The task is to find, among 13 crystals of four elements, a crystal whose mean nearest-neighbour distance is 2.623 Å, allowing a deviation of 0.030 Å. We calculate the candidates one after another with PET-OMAD-S in UPET. For every candidate the mean atomic mass is already known, as listed in the following table.

| candidate | structure | mean atomic mass (u) |
|---|---|---|
| Mg2VInO6 | Cc | 31.0 |
| Ti2NbVN4 | Pmmm | 37.0 |
| GaCuTeS | I2_12_12_1 | 73.2 |
| TiTa2NbRu4 | Cmmm | 113.4 |
| Lu2ScAlO6 | R-3 | 51.8 |
| BaZr2PbO6 | Amm2 | 62.3 |
| Cd4HgSeS4 | I-4m2 | 85.7 |
| TaAl7Rh3W | P312 | 71.9 |
| Ga6SbAs4P | R3 | 72.6 |
| AlGa2In3N6 | Amm2 | 49.6 |
| Sc2Al2GaN5 | R3m | 28.4 |
| In4AsPN2 | P-42m | 74.1 |
| AlGa2BN4 | P3m1 | 29.2 |

Within crystals of four elements, earlier results show that the mean nearest-neighbour distance is mostly larger when the mean atomic mass is higher. This observation guides the choice that follows. To begin with, we calculate In4AsPN2 and find a mean nearest-neighbour distance of 2.309 Å. This is too low, so we next choose a crystal with a higher mean atomic mass: TiTa2NbRu4, whose mean atomic mass is 113.4 u. It gives 2.665 Å. We are above the target, so we look for a lower mean atomic mass. The choice falls on Cd4HgSeS4, with 85.7 u, which gives 2.538 Å. In summary, the search closes without a result. The results so far and the guiding rule point to a mean atomic mass between 85.7 u and 113.4 u, but no untried candidate lies in that range. Across three runs, the closest value was 2.665 Å, obtained for TiTa2NbRu4.